Calculations at the PBEsol level with VASP were used to find the pressure for which the density of AlGaAsP (Pmc2_1) equals 3.988 g/cm³ to within 0.005 g/cm³. The search is limited to the values 0, 0.5, 1, 1.5 and 2 GPa, at which calculations can be performed.

The first calculation, performed at 0.5 GPa, yielded 3.936 g/cm³. The value obtained so far was too low. Since pressure raises the density, the search moved to 1 GPa, which gave 3.961 g/cm³. A straight line through the last two runs reaches the target at about 1.54 GPa. The nearest available setting, 1.5 GPa, gave 3.985 g/cm³. The deviation from the target of 3.988 g/cm³ is smaller than the tolerance, and the search was stopped at this point.